The aim was to identify the strain along [0001] under uniaxial stress at which GaAlN2 (P3m1) has a density of 4.87 g/cm³, within 0.01 g/cm³. To this end, LDA calculations were carried out with SIESTA. The search is limited to the values -1, 0, +1 and +2 %, at which calculations can be performed.

A first run at 0 % gave 4.84 g/cm³.

The value obtained so far was too low. Since stretching a crystal usually lowers its density, the search moved to -1 %, which gave 4.87 g/cm³.

The target of 4.87 g/cm³ is thus met within the tolerance, and the search was concluded after two runs.